The aim was a volume per atom of 9.434 Å³ for MgZnO2 (R-3m), to within 0.010 Å³, by adjusting the biaxial strain in the (0001) plane. The calculations used PBE+D3(BJ) in Quantum ESPRESSO. The available settings are limited to -1.5, -1, -0.5 and 0 %, so the answer has to be taken from among these.

At 0 %, the calculation gives 9.614 Å³. Because stretching a crystal usually gives it more volume, and the current value is too high, the appropriate next step is −0.5 %. The run there gives 9.544 Å³. A straight line through the last two runs reaches the target at about −1.29 %. The nearest available setting is −1.5 %, which gave 9.410 Å³. Since the target is bracketed by −1.5 % and −0.5 %, I tried −1 %, which lies between them, and obtained 9.476 Å³. The target of 9.434 Å³ falls between the results obtained at the neighbouring settings −1.5 % and −1 %. Neither is within the tolerance, so no setting is found. The closest result is the one for −1.5 %, namely 9.410 Å³. A linear estimate between the two points gives about −1.32 %.